We need the pressure that brings the lattice parameter c of Ga3In4Sb4As3 (Cm) to 10.58 Å, within 0.01 Å. Runs are made with r2SCAN in VASP. Results can be obtained only for 0, 1.5, 3 and 4.5 GPa.

The first run is at 0 GPa. It gives 10.68 Å.

The value so far is too high. Since pressure usually shortens the lattice parameters, the next setting is 1.5 GPa. It gives 10.58 Å.

That meets the target of 10.58 Å within the tolerance. No further runs are needed.